How to tune the mean nearest-neighbour distance of NbRuO4 (Cmmm) through the biaxial strain in the (001) plane

We look for the biaxial strain in the (001) plane at which NbRuO4 (Cmmm) has a mean nearest-neighbour distance of 2.0354 Å. A result within 0.0010 Å of this counts as a match. All runs use SevenNet-0 in SevenNet 0.13.0. Only the following settings are open to us for calculations: -1, 0, +1 and +2 %. Any answer must come from one of these.

To start, we run the calculation at 0 %. It gives 2.0245 Å. The value so far is too low. We know that stretching a crystal usually moves its atoms apart, so the next setting should lie on the side this points to. We try +1 %, which gives 2.0354 Å. This is close enough to the target of 2.0354 Å, so the search ends after two runs.